**Finding the share of La replaced by Bi that gives LaAlO3 (cubic perovskite) the wanted lattice parameter a**

Question: which share of La replaced by Bi brings the lattice parameter a of LaAlO3 (cubic perovskite) to 3.764 Å, within 0.001 Å? We use r2SCAN calculations in VASP to find out. You can run the calculation at 0, 25, 50, 75 and 100 %, but at no other setting.

The search starts at 50 %, with a result of 3.771 Å. The value is too high. We do not yet know the direction. A second run at 75 % gives 3.764 Å. This is within the tolerance, so the search ends.